### Tuning the volume per atom of BeCdNCl (P3m1) by pressure

Target: a volume per atom of 13.31 Å³ for BeCdNCl (P3m1), within 0.20 Å³. Setting varied: pressure. Method: LDA in Quantum ESPRESSO 7.5. The data set covers 0, 5, 10 and 20 GPa and no other settings.

Run 1 is at 10 GPa. The result is 14.39 Å³. Because pressure lowers the volume per atom, a value that is too high calls for a move to 20 GPa. The run with 20 GPa gives 13.21 Å³.

This matches the target of 13.31 Å³ within the tolerance. The search stops after two runs. For exactly 13.31 Å³, interpolation between the runs gives about 19.15 GPa.